# A target minimum direct gap among crystals that contain arsenic

This part of the data set looks for a crystal among 16 crystals that contain arsenic whose minimum direct gap is 1.76 eV, to within 0.20 eV. Candidates are calculated one after the other with PBE in Quantum ESPRESSO 7.5.

The table below shows the mean nearest-neighbour distance of every candidate, as known from earlier calculations.

```
candidate          mean nearest-neighbour distance (Å)
GaIn2AsP2 (P3m1)                                  2.50
Li2AsPS6 (Cm)                                     2.18
RbAsF6 (R-3)                                      1.93
Y2AsN (P3m1)                                      2.41
Al3BAs2P2 (Pmm2)                                  2.30
Al3GaAs2P2 (Pmm2)                                 2.42
Al3AsP2 (P3m1)                                    2.40
CuAsSe2 (R3m)                                     2.42
TlAsF6 (R-3)                                      1.93
Ga6AsP5 (P3m1)                                    2.40
NaLaAsI (P4/mmm)                                  3.09
Tl3AsS3 (R3m)                                     2.62
KAs4IO6 (P6/mmm)                                  2.12
AlBAs2 (R3m)                                      2.20
Na2Mn2AsP (P4mm)                                  2.65
AlAsO4 (I-4)                                      1.73
```

Since earlier results for crystals that contain arsenic show that those with a larger mean nearest-neighbour distance mostly have a smaller minimum direct gap, the mean nearest-neighbour distance served as a guide in choosing the next candidate. The search begins with GaIn2AsP2, and the calculation gives 0.21 eV. The result is too low. A crystal with a smaller mean nearest-neighbour distance is chosen next, namely Li2AsPS6, with 2.18 Å, and the calculation gives 1.66 eV. That result matches the target of 1.76 eV, so this crystal is the one that was sought.